Tuning of the minimum direct gap of La2MgSiO6 (R-3) by biaxial strain in the (0001) plane

The biaxial strain in the (0001) plane at which the minimum direct gap of La2MgSiO6 (R-3) reaches 4.3 eV within 0.1 eV is sought. It is determined by r2SCAN calculations with VASP 6.6.1. Calculations can be carried out only at -3.6, -2.4, -1.2 and 0 %.

The first run, at 0 %, gives 4.7 eV. The opening run at the outermost setting gave too high a value. The search was accordingly continued on the only side left, with -2.4 %, for which 4.3 eV was obtained. The target of 4.3 eV is thus met within the tolerance, and the search is concluded after two runs.